**Matching a target net spin moment per atom within crystals that contain iron**

The search covers 12 crystals that contain iron for a net spin moment per atom of 0.9 μB, within 0.1 μB. Each candidate is run separately with TPSS in VASP. Before these calculations, the crystal structures had been relaxed with PBE. Earlier calculations already provide the densities of states near the Fermi level of the candidates, shown here:

| candidate | structure | DOS within 0.2 eV of the Fermi level (states/eV per atom) |
|---|---|---|
| LaYFe2O6 | P4/mmm | 0.50 |
| La2AlFeO6 | P4/mmm | 0.26 |
| ZnFe6Sn | P2/m | 0.67 |
| La2AlFeO6 | Fm-3m | 0.72 |
| Fe2Ni | P-3m1 | 1.13 |
| Fe2NiRu | P4/mmm | 1.53 |
| FeNi6Pt | Pmm2 | 1.28 |
| Fe3Co5 | Pmm2 | 0.76 |
| Fe2Ni2PdPt3 | Pmm2 | 0.81 |
| Cr3Fe3Sn2 | P-6m2 | 0.65 |
| Fe2Co2NiPd | P4/mmm | 0.83 |
| Sc2AlFeO6 | Fm-3m | 0.34 |

Earlier results for crystals that contain iron show that a higher density of states near the Fermi level mostly goes with a larger net spin moment per atom, which guides the choice. The search starts with La2AlFeO6 (P4/mmm), which gives 0.2 μB. To go up, the next choice is ZnFe6Sn, whose density of states near the Fermi level of 0.67 states/eV per atom is higher. It gives 1.9 μB. A straight line through the last two results puts the target at a density of states near the Fermi level of about 0.43 states/eV per atom. Of those left, LaYFe2O6 comes nearest (0.50 states/eV per atom) and gives 0.6 μB. From the last two results, a straight line points to a density of states near the Fermi level near 0.54 states/eV per atom. Cr3Fe3Sn2 is nearest among those left, with 0.65 states/eV per atom, and gives 0.9 μB. With this result the search has found its crystal, after four runs.